We seek the biaxial strain in the (0001) plane at which MoS2 (P6_3/mmc) attains an in-plane stress of -3.7 GPa, within 0.5 GPa, using r2SCAN+D3(BJ) calculations in the unnamed code. Calculations are, however, available only at -1.6, -0.8, +0.8 and +1.6 %, so the answer must be drawn from these settings alone.

A first calculation at -0.8 % produces -2.4 GPa. It is known that more stretching needs more tensile stress. As the result obtained so far is too high, the search moves accordingly to -1.6 %, where the value is -4.9 GPa. Although the target of -3.7 GPa is bracketed by the results for -1.6 % and -0.8 %, two neighbouring settings, it is not matched within the tolerance by either. The best available is -1.6 %, at -4.9 GPa. A linear estimate places the target at about -1.22 %.